There are 14 crystals that contain indium to choose from. We want one whose band gap is 0.31 eV, to within 0.06 eV. The band gap is calculated for each candidate in turn, with CP2K at the PBE level. Before these calculations, all structures had been relaxed with PBEsol. We list the mean atomic mass of each candidate, which is already known.

| candidate | mean atomic mass (u) |
|---|---|
| In3TeSeS (P3m1) | 97 |
| AlGaInAs3 (Cm) | 73 |
| AlGaIn2O6 (Pm) | 42 |
| Ti4In2SiO (P-3m1) | 58 |
| ZnIn4CdSe8 (C2) | 91 |
| GaInCdO4 (R3m) | 52 |
| Sc3In2N5 (C2/m) | 43 |
| Sc2Al2InN5 (R-3m) | 33 |
| In2Ni3Pd (P-6m2) | 85 |
| GaInAs2 (R3m) | 84 |
| GaIn3N4 (C2/m) | 59 |
| Zr3InN4 (Pm-3m) | 56 |
| AlGaIn2N4 (P3m1) | 48 |
| In2NiPd (C2/m) | 99 |

Earlier results for crystals that contain indium show a trend. Those with a higher mean atomic mass mostly have a smaller band gap. We use this to guide the choice. First up is AlGaIn2N4, with a band gap of 0.42 eV. Too high. We move to a higher mean atomic mass and try GaInCdO4 (52 u). The result is 0.71 eV. The result for GaInCdO4 does not follow the trend. The mean atomic mass is not the only thing that counts. Since the value is too high, we look for a higher mean atomic mass. GaIn3N4 has 59 u. It gives 0.30 eV. This crystal matches the target within the tolerance. The search is done.